Selection among point defects in crystals that contain oxygen by change in volume per atom

This memo records a search among 13 point defects in crystals that contain oxygen for a change in volume per atom of 2.581 % within 0.100 %, calculating one candidate at a time with PET-OMat-S in UPET 0.3.1.

Known distances to the site's neighbours of the candidates, from earlier calculations, are as follows.

| candidate | crystal structure | defect | mean distance to neighbours (Å) |
|---|---|---|---|
| Sr2NiWO6 | I4/m | 8.33% N | 1.9856 |
| Sr2Co2O5 | P4/mmm | 25% Mn | 1.9034 |
| Zr2HfTiO8 | C222 | Sb-doped, cell of 36 atoms | 2.0338 |
| Sc2Si2O7 | C2/m | 16.7% Pb | 2.4429 |
| Li4TiO4 | Cmcm | V-doped, cell of 36 atoms | 1.8355 |
| NbGaO4 | C2/m | 16.7% Zn | 2.1269 |
| ScZnAlO4 | R3m | Li-doped, −3% biaxial strain in the (0001) plane, cell of 28 atoms | 1.9600 |
| TaNbO5 | Pmc2_1 | 5% N | 2.0111 |
| Mg4ZnO5 | R-3m | Au-doped, cell of 40 atoms | 2.2921 |
| AlPO4 | I-4 | Si-doped, −1% biaxial strain in the (001) plane, cell of 48 atoms | 1.6293 |
| ZnMoO4 | P2/c | Ga-doped, cell of 24 atoms | 2.0429 |
| LuYGa2O6 | Imm2 | 16.7% Cl | 2.6672 |
| TiO2 | I4/m | Nb-doped, cell of 36 atoms | 1.9261 |

Guide for point defects in crystals that contain oxygen: a larger distance to the site's neighbours mostly means a larger change in volume per atom, according to earlier results.

First run: Si-doped AlPO4, giving -0.297 %.

The result is below the target, so the next candidate has a larger distance to the site's neighbours: V-doped Li4TiO4, at 1.8355 Å. It gives -0.156 %.

Since the value falls short of the target, Li-doped ScZnAlO4 is chosen next for its larger distance to the site's neighbours of 1.9600 Å. Result: -0.472 %.

The rule of thumb fails for Li-doped ScZnAlO4, whose result moved away from the target. The distance to the site's neighbours is not the sole influence. Further candidates follow. To raise the value, a crystal with a larger distance to the site's neighbours is taken: NbGaO4 with 16.7% Zn, at 2.1269 Å. Its result is 1.014 %.

A straight line through the last two results places the target at a distance to the site's neighbours of about 2.3029 Å. Of the remaining candidates, Au-doped Mg4ZnO5 is nearest, at 2.2921 Å, and gives 2.569 %.

This crystal is the one sought. The search is complete.